Goal: find, among 12 crystals of space group Imm2, a crystal whose minimum direct gap is 3.19 eV within 0.10 eV. Calculations use WC in GPAW, one candidate at a time. The geometries used here come from an earlier relaxation with r2SCAN.

For guidance, the table gives the known mean atomic mass of every candidate.

```
candidate   mean atomic mass (u)
Ga2InAs2P                   72.5
Al2Se2S                     48.8
YAl3InN5                    35.5
TiSi2GeO8                   25.4
Cd3TeSeS                    96.0
SnPb2Te2Se                 144.5
AlB2N3                      15.1
Mg2SiH2O5                   15.9
GaIn2AsP2                   72.7
YGa3InN5                    48.3
In2Se2S                     83.9
Al2InAs3                    65.6
```

Within crystals of space group Imm2, earlier results mostly pair a higher mean atomic mass with a smaller minimum direct gap. The selection follows this.

A first calculation on Al2Se2S returns 2.19 eV. With the value too low, TiSi2GeO8 comes next for its lower mean atomic mass of 25.4 u, and it gives 1.74 eV. Moving on, since the result for TiSi2GeO8 went away from the target and does not fit the tendency. The mean atomic mass does not settle everything. With the value too low, AlB2N3 comes next for its lower mean atomic mass of 15.1 u, and it gives 3.25 eV. This is the crystal we were looking for, so the search stops here.